Which of the films that contain zinc has the wanted density of states near the Fermi level

The question is which of 11 films that contain zinc has a density of states near the Fermi level of 0.36 states/eV per atom, within 0.02 states/eV per atom. I calculated the density of states near the Fermi level with LDA in SIESTA 5.4.2, one candidate at a time. For each candidate, the mean nearest-neighbour distance is already available from earlier calculations:

```
candidate	crystal structure	film	mean nearest-neighbour distance (Å)
Ti2Zn(001)	–	11 Å, Ti at the surface	2.666
ZnSiSb2(11-20)	P3m1	6.5 Å	2.547
ZnSnN2(11-20)	P-6m2	7.3 Å	2.048
Zn2Ni3Sn2(001)	C2/m	14.1 Å	2.412
ZnCdPt2(110)	P4/mmm	8.2 Å	2.616
Nb2Zn3Ir3(111)	–	9 Å, Ir at the surface	2.602
Zn3Cu3Si2(100)	–	7 Å, Zn at the surface	2.473
ZnHgPd2(101)	–	9 Å, Hg at the surface	2.562
Nb2Zn3Cd3(111)	–	9 Å, Cd at the surface	2.668
ZnPd(101)	–	9 Å, Zn at the surface	2.534
ZnGaNi2(110)	–	8 Å, Ga at the surface	2.382
```

Earlier results for films that contain zinc show that a larger mean nearest-neighbour distance mostly goes with a higher density of states near the Fermi level, so that's a useful guide for picking the next candidate.

Starting with Nb2Zn3Cd3(111), the calculated density of states near the Fermi level is 0.72 states/eV per atom. That's above the target. Next is Zn3Cu3Si2(100), whose mean nearest-neighbour distance is smaller at 2.473 Å, and it gives 0.24 states/eV per atom. From the last two results, a linear estimate gives a mean nearest-neighbour distance of about 2.522 Å. Of the remaining crystals, ZnPd(101) is nearest with 2.534 Å. Its result is 0.32 states/eV per atom. The linear estimate from the last two results is a mean nearest-neighbour distance of about 2.564 Å. ZnHgPd2(101) comes closest among those left, with 2.562 Å, and gives 0.27 states/eV per atom. ZnHgPd2(101) went in the opposite direction to what the mean nearest-neighbour distance suggested, so the mean nearest-neighbour distance is only a rough guide. Since the result is below the target, I picked a crystal with a larger mean nearest-neighbour distance, ZnCdPt2(110) with 2.616 Å, and got 0.35 states/eV per atom. This one meets the target of 0.36 states/eV per atom, so the search ends here after five runs.